For MgZn5O6 (C2), the share of Zn replaced by Cd is sought at which the lattice parameter a equals 10.924 Å to within 0.020 Å. The calculations employ PBEsol and were run in VASP 6.6.1. It should be noted that results can be obtained only at 0, 20, 60, 80 and 100 %.

The initial run was made at 0 % and produced 10.194 Å. The starting setting was the most extreme one available. Its value fell short of the target. Settings on the far side do not exist, so the search moved the other way. With 60 %, the value is 10.914 Å. The tolerance is met, and the search is accordingly closed.